## Matching a set transverse speed of sound within crystals that contain yttrium

Question: which of 12 crystals that contain yttrium has a transverse speed of sound of 1.947 km/s, within 0.100 km/s? We calculate the transverse speed of sound with PBEsol in VASP, one candidate at a time. Each candidate with its mean atomic mass, which we already have:

```json
[
  {"candidate": "YScNi2Bi2", "structure": "P-4m2", "mean atomic mass (u)": 112},
  {"candidate": "YAl2Cu3O6", "structure": "C2/m", "mean atomic mass (u)": 36},
  {"candidate": "YSc2N3", "structure": "Immm", "mean atomic mass (u)": 37},
  {"candidate": "Y4CdHg3", "structure": "Im-3m", "mean atomic mass (u)": 134},
  {"candidate": "YSc2AlN4", "structure": "P2/m", "mean atomic mass (u)": 33},
  {"candidate": "YScIn2N4", "structure": "Cm", "mean atomic mass (u)": 52},
  {"candidate": "YMg2B6", "structure": "R-3m", "mean atomic mass (u)": 22},
  {"candidate": "LuYZnOs", "structure": "F-43m", "mean atomic mass (u)": 130},
  {"candidate": "Y2AlN3", "structure": "Immm", "mean atomic mass (u)": 41},
  {"candidate": "YScIn2N4", "structure": "P2/m", "mean atomic mass (u)": 52},
  {"candidate": "YScN2", "structure": "P4/mmm", "mean atomic mass (u)": 40},
  {"candidate": "YScAl2N4", "structure": "P-42m", "mean atomic mass (u)": 30}
]
```

Among crystals that contain yttrium, a higher mean atomic mass has mostly gone with a lower transverse speed of sound in earlier results, so the search uses that. The first run, for Y2AlN3, gives 4.314 km/s. The result is above the target, so we move to a higher mean atomic mass. YScNi2Bi2 has 112 u and gives 2.519 km/s. Since that is too high, we pick a crystal with a higher mean atomic mass, namely LuYZnOs at 130 u. It gives 1.994 km/s. This is the crystal that was sought, with a value matching 1.947 km/s.